The task is to find the biaxial strain in the (001) plane that gives Si4SnC5 (Imm2) a volume per atom of 11.22 Å³. The result may differ from the target by 0.01 Å³. Each run uses PBEsol in VASP. The available settings are limited to -1, -0.5, 0, +0.5 and +1 %.

The first setting tried is 0 %. The calculation gives 11.30 Å³. The last value was too high. It is known that stretching a crystal usually gives it more volume. We therefore try -1 %. With this setting the result is 11.16 Å³.

Drawing a straight line through the last two results gives about -0.57 % for the target. The nearest setting available is -0.5 %. It yields 11.23 Å³. This is within the tolerance of the target. The search stops here.